# Pressure as a handle on the band gap of SiO2 (Fd-3m)

Task: find the pressure at which the band gap of SiO2 (Fd-3m) reaches 5.51 eV, within 0.01 eV. Each trial is a PBEsol calculation in VASP. Keep in mind that calculations are possible at 0, 1.5, 3 and 4.5 GPa only.

We start at 0 GPa and obtain 5.48 eV. Since the starting setting was an extreme one and its result came out too low, the search can only move in one direction. Trying 1.5 GPa gives 5.51 eV. This result lies within the tolerance, and the search ends here.